**Worked exercise: searching crystals that contain germanium for a given volume per atom**

Problem: among 12 crystals that contain germanium, find one with a volume per atom within 0.80 Å³ of 20.26 Å³. Method: PBE, in the unnamed code, calculating one candidate after another.

The table below lists the candidates with their mean atomic mass, which is already known.

| candidate | structure | mean atomic mass (u) |
|---|---|---|
| GeSnTe2 | Cm | 112 |
| Ta2SiGe4Pb | P-42m | 111 |
| SiGePb | Cm | 103 |
| SiGe | I-4m2 | 50 |
| GeFe2O4 | spinel | 35 |
| MnPd2Ge | Heusler | 85 |
| GeSn3O8 | P-4m2 | 46 |
| Si3GeO8 | Immm | 24 |
| TaGe | zinc blende | 127 |
| K2Ag2GeSe4 | Fddd | 76 |
| Si3GeO8 | P2/m | 24 |
| Si3Ge3Pb2C2 | R3m | 74 |

We can be guided by a trend seen before in crystals that contain germanium: those with a higher mean atomic mass mostly have a larger volume per atom.

We start with GeSnTe2. The calculation gives 30.74 Å³. We are above the target, so we move to Si3Ge3Pb2C2, with a lower mean atomic mass of 74 u. Its result is 20.33 Å³. We have found the crystal we were looking for, which ends the search.